The question was at which biaxial strain in its plane the film height of ScSbTeSe2 (single layer) would reach 6.61 Å, within 0.01 Å, and we answered it with PBE calculations in VASP. Only the settings 0, +0.5, +1 and +2 % are admissible for the calculations.

At +0.5 %, the starting point, the calculation gave 6.65 Å. Since the result was too high and one run said nothing about the direction, the next run went at 0 %. It came out at 6.68 Å.

A straight line through the last two runs reached the target at about +1.17 %. The nearest setting available was +1 %, and it gave 6.61 Å. So we had hit the target within the tolerance and stopped.

Here are all the runs we just went through, in the order we did them.

\begin{tabular}{lr}
\hline
strain (\%) & height (Å) \\
\hline
0.5 & 6.65 \\
0 & 6.68 \\
1 & 6.61 \\
\hline
\end{tabular}